For NiAs (NiAs type) I look for the biaxial strain in the (10-10) plane that brings the volume per atom to 14.51 Å³, give or take 0.03 Å³, using r2SCAN in VASP 6.6.1. Runs are possible at -1.5, 0, +1.5 and +3 % only, so I have to work with those points.

First run at -1.5 %: 13.88 Å³.

Stretching a crystal usually gives it more volume. With the current value too low, that points me to +1.5 %, and the run there gives 14.28 Å³.

From a straight line through the last two runs the target should lie at about +3.2 %. At +3 %, the closest I can use, I get 14.49 Å³.

That is inside the tolerance, and I need no further runs.